At which strain along [0001] under uniaxial stress does the mean nearest-neighbour distance of Al2AsP (P3m1) reach 2.3879 Å, within 0.0008 Å? Calculations with GFN1-xTB in tblite answer this. The data set covers -2.4, -1.6, -0.8 and 0 % and no other settings.

First run: at -1.6 %, 2.3772 Å. The last value was too low. It is known that stretching a crystal usually moves its atoms apart. The next run therefore uses -0.8 %, and the result is 2.3823 Å. A linear estimate from the last two runs gives about +0.08 %. We run at the nearest setting, 0 %, and get 2.3876 Å. This is close enough to 2.3879 Å. The search is complete.